## Selecting among crystals of space group Imm2 a crystal with a prescribed effective hole mass

From 9 crystals of space group Imm2, a crystal is to be identified whose effective hole mass is 1.02 mₑ, within 0.05 mₑ. The effective hole mass is obtained one candidate at a time from rSCAN calculations in VASP 6.6.1. Prior to the calculations, each crystal structure had been relaxed with PBEsol. The table below lists the band gap of each candidate, as obtained in earlier calculations.

| candidate | band gap (eV) |
|---|---|
| Al5As2P3 | 1.8 |
| CaTi2PbO6 | 2.1 |
| Al2Ga3P5 | 1.9 |
| Al2Ga3Sb5 | 0.8 |
| CaMgTi2O6 | 2.8 |
| MgZn2Cd2Te5 | 1.6 |
| Si2GeSnO8 | 3.3 |
| Al2Ga3As5 | 1.5 |
| Ga2InAs2P | 0.8 |

Earlier results for crystals of space group Imm2 show that those with a larger band gap mostly have a larger effective hole mass. This guides the choice of candidates.

Starting with Al2Ga3As5, the calculated effective hole mass is 0.18 mₑ. Since the value is too low, a candidate with a larger band gap is chosen, namely Si2GeSnO8 (3.3 eV). The calculation gives 1.36 mₑ. The last two results, joined by a straight line, point to a band gap of about 2.8 eV. The nearest candidate left is CaMgTi2O6 (2.8 eV), which gives 0.99 mₑ. As this agrees with the target value of 1.02 mₑ within the tolerance, this crystal is the one sought.